## Selecting among crystals of space group Cm that contain oxygen by band gap

To find which of 10 crystals of space group Cm that contain oxygen reaches a band gap of 2.48 eV within 0.20 eV, the candidates are calculated one after another with GPAW 26.7.0 at the r2SCAN level.

The formation energy of each candidate is known from earlier calculations and is listed in the following table.

```
candidate	formation energy (eV/atom)
ZrHfN2O	-2.389
Zr3Hf3SN6O2	-2.147
Sc2GeSnO7	-2.690
CdSiO3	-1.953
Zr3Hf4TiO4	-1.883
Sc3InO6	-3.273
Zn3CdO4	-1.480
Hf2TiGeO8	-3.040
Al3InO6	-2.757
Ta3NbN4O4	-2.086
```

For crystals of space group Cm that contain oxygen, earlier results show that the formation energy and the band gap mostly move in opposite directions, with a higher formation energy usually coinciding with a smaller band gap, and the search made use of this.

1. Beginning with Al3InO6, one obtains a band gap of 4.03 eV.
2. Because the last value is too high, Ta3NbN4O4 is chosen next for its higher formation energy of -2.086 eV/atom, yielding 2.39 eV.

This value matches the target of 2.48 eV within the tolerance, so this crystal is the one sought.